Using PET-OMat-S in UPET, we calculate the Debye temperature of 12 crystals that contain magnesium one after the other until one of them comes within 8 K of 771 K. We start from the known mean atomic mass of each candidate, listed here.

| candidate | structure | mean atomic mass (u) |
|---|---|---|
| MgNi2Sb | Heusler | 66 |
| MgAl4CoO8 | F-43m | 23 |
| MgCu2SiSe4 | I-42m | 62 |
| Mg5Zn3SeS7 | P3m1 | 39 |
| MgZnSe2 | Pmc2_1 | 62 |
| Mg3Zn2Hg3Se8 | Cmm2 | 90 |
| KMgSb | P4/nmm | 62 |
| Mg2Ni | I4/mcm | 36 |
| MgSe | zinc blende | 52 |
| Mg3Zn2CdS6 | P3m1 | 42 |
| Ca2MgCdO4 | P3m1 | 35 |
| La2MgAu2Sn | P3m1 | 136 |

In crystals that contain magnesium, as earlier results show, the Debye temperature mostly decreases as the mean atomic mass becomes higher. This served as our guide in the search.

1. For Mg5Zn3SeS7, the first candidate, the calculated Debye temperature is 326 K.
2. Too low, so we move to a lower mean atomic mass. The candidate MgAl4CoO8 has 23 u and gives 769 K.

That matches the target of 771 K, and the search stops after two runs.